To find a density of 6.426 g/cm³, within 0.200 g/cm³, among 13 crystals of three elements, I ran r2SCAN calculations in VASP 6.6.1 for one candidate after another. For guidance, the table gives the known mean atomic mass of every candidate.

```
candidate,structure,mean atomic mass (u)
Ge2SnN4,P2_1/m,45.7
Al3As2P,I-4m2,43.6
TiV3Cr8,P-4m2,51.4
Ag3SbTe4,C2/m,119.5
WSnO5,Pmn2_1,54.6
Ga2CoO4,spinel,37.5
Mg3Pd3P4,P-43m,51.6
SrSb2O6,P-31m,47.5
TiWSi2,Pmm2,72.0
GaAgTe2,R-3m,108.2
AlB3P4,Amm2,22.9
YAl8Cu4,I4/mmm,43.0
Hf2InC,P6_3/mmc,121.0
```

As a guide, earlier results for crystals of three elements suggest that a higher mean atomic mass usually goes with a higher density, and candidates are chosen on that basis. The first candidate is YAl8Cu4, with a calculated density of 4.774 g/cm³. The value is too low. Moving to a higher mean atomic mass, the next candidate was TiWSi2, with 72.0 u, and it gave 8.210 g/cm³. Draw a straight line through the last two points. It reaches the target at a mean atomic mass of roughly 56.9 u. WSnO5, at 54.6 u, is the closest match left. It gives 6.455 g/cm³. This is close enough: WSnO5 gives 6.455 g/cm³, so no further candidates were calculated.